Searching among crystals that contain tin for a chosen effective electron mass

The question here is which of 12 crystals that contain tin has an effective electron mass of 0.23 mₑ, to within 0.02 mₑ. I calculated the effective electron mass of the candidates one after another with PBE, using VASP 6.6.1.

From earlier calculations, I compiled the band gap of all candidates, as listed below.

| candidate | structure | band gap (eV) |
|---|---|---|
| Tl2SnPbICl5 | Pmmm | 1.05 |
| CdSi2SnO7 | C2 | 2.61 |
| WSnO5 | Pmn2_1 | 0.91 |
| LaNbSn2O6 | C2/m | 1.71 |
| Si3SnO8 | P3m1 | 3.06 |
| GeSn2C3N8 | Pm | 0.66 |
| K2SrSnCl6 | P4/mmm | 1.72 |
| BaSn2PbO6 | I-42m | 1.20 |
| SiGeSn4N8 | Pm | 0.66 |
| CsSnICl2 | P4/mmm | 0.51 |
| CdSiGeSnO7 | P1 | 2.10 |
| ZnAl6SnN8 | Pm | 2.24 |

For crystals that contain tin, previous results indicate that the effective electron mass is mostly larger when the band gap is larger. This guided my selection. The first candidate was CdSi2SnO7, for which I obtained an effective electron mass of 0.36 mₑ. The result lies above the target, which calls for a smaller band gap. I took CdSiGeSnO7, at 2.10 eV, and its calculation gave 0.29 mₑ. A straight line through the last two results puts the target at a band gap of about 1.66 eV. Of the remaining candidates, LaNbSn2O6 comes closest, at 1.71 eV, and it gave 0.41 mₑ. For LaNbSn2O6 the value moved away from the target rather than toward it. The band gap therefore does not account for everything, but I kept using it as a guide. With the result too high, I selected WSnO5, which has a smaller band gap of 0.91 eV. It yielded 0.74 mₑ. The calculation for WSnO5 departs from the rule of thumb, moving away from the target. Other factors besides the band gap evidently play a role. I proceeded with the search. Since the result is above the target, the next candidate was CsSnICl2, with a smaller band gap of 0.51 eV. This gave 0.10 mₑ. This is too low, so I turned to a crystal with a larger band gap: GeSn2C3N8, whose band gap is 0.66 eV. It gave 0.23 mₑ. This crystal is therefore the one I was looking for.